The question here is which of the 8 crystals of four elements comes to a density of 4.930 g/cm³, to within 0.080 g/cm³. Calculations are done one candidate at a time, with PBEsol in Quantum ESPRESSO 7.5. Each candidate's mean atomic mass, known in advance, is as follows.

| candidate | mean atomic mass (u) |
|---|---|
| Zr2TiSiO8 (C2/m) | 32 |
| ScZrHf2N (Cmcm) | 101 |
| Zn4TeSe2S (Pm) | 72 |
| GaIn4SbAs4 (I-4m2) | 95 |
| In4SeSO4 (P-6m2) | 63 |
| ScVSi2Ge2 (Amm2) | 50 |
| Ga4SbAs2P (P-42m) | 73 |
| KCNO (R3m) | 20 |

For crystals of four elements, earlier results link a higher mean atomic mass to a higher density in most cases, so candidates were chosen with this in mind. The first candidate is Zn4TeSe2S, with a density of 5.266 g/cm³. As the result exceeds the target, the next candidate has a lower mean atomic mass. In4SeSO4 (63 u) yields 6.964 g/cm³. Against expectation, In4SeSO4 took the result away from the target. Clearly more than mean atomic mass is involved. The search proceeds with the remaining candidates. With the result too high, the next choice is Zr2TiSiO8, which has a lower mean atomic mass (32 u). The calculation gives 4.925 g/cm³. The search ends with this crystal, whose result is within the tolerance.